Biaxial strain in the (0001) plane as a means of setting the minimum optical phonon frequency of LiAlS2 (P3m1)

At which biaxial strain in the (0001) plane does the minimum optical phonon frequency of LiAlS2 (P3m1) reach 63.52 cm⁻¹, within 1.00 cm⁻¹? This was determined by WC calculations in GPAW 26.7.0. The setting may take the values -3, -1.5, 0, +1.5 and +3 % and no others.

The value obtained at +3 %, the starting point, is 89.11 cm⁻¹.

With the first run at the outermost setting and its value too high, only settings on the opposite side are left to consider. The next run, at +1.5 %, gives 84.33 cm⁻¹.

The previous step approached the target without reaching it. A run further along, at 0 %, gives 78.49 cm⁻¹.

From a linear estimate based on the last two runs, about −3.8 % is expected to give the target. The calculation is therefore run at −3 % and returns 63.92 cm⁻¹.

This agrees with the target of 63.52 cm⁻¹ within the tolerance, and the search ends after four runs.